**Finding the right pressure for a target lattice parameter a of GaCuSeO (R3m)**

Using WC in SIESTA 5.4.2, we search for the pressure that gives GaCuSeO (R3m) a lattice parameter a of 3.480 Å, within a tolerance of 0.003 Å. Calculations can be done at 0, 1.5, 3 and 6 GPa and at no other settings.

The first run, at 0 GPa, gives 3.544 Å.
We are too high at the moment. Recall that pressure usually shortens the lattice parameters. Following that, we try 3 GPa next, which gives 3.508 Å.
The last two runs, joined by a straight line, point to roughly 5.3 GPa. We take 6 GPa, the nearest option, which gives 3.480 Å.
This is within the tolerance, and no further runs are needed.

Putting it all together, the runs appear below in the sequence they were carried out.

| pressure (GPa) | a (Å) |
|---|---|
| 0 | 3.544 |
| 3 | 3.508 |
| 6 | 3.480 |